At what biaxial strain in the (010) plane does NiSi (Pnma) attain a mean nearest-neighbour distance of 2.228 Å, to within 0.001 Å? Calculations with LDA in CP2K are used to answer this. Within this study, a crystal can be evaluated at -3, -2, -1 and 0 % only.

A first calculation is made at 0 % and returns 2.238 Å. So far the value is too high. It is known that stretching a crystal usually moves its atoms apart. The search therefore moves to −2 %, and the result is 2.231 Å. According to a linear estimate based on the last two runs, the target should be met at about −2.9 %. At −3 %, the nearest setting that can be used, the result is 2.228 Å. With this result inside the tolerance, the search is complete after three runs.